GeSnBi4Te8 (Cm): lattice parameter a against share of Bi replaced by Sb

At which share of Bi replaced by Sb does GeSnBi4Te8 (Cm) have a lattice parameter a of 27.58 Å, within 0.01 Å? To be answered by PBE+D3(BJ) calculations in VASP. Runs are available only at 0, 25, 50, 75 and 100 %.

Run 1, at 50 %: 27.54 Å. Value too low. Probe at 100 % to find the direction: 27.39 Å.

Estimate by straight line: 37 %. Next run at 25 %: 27.58 Å. That meets the tolerance. No further runs needed.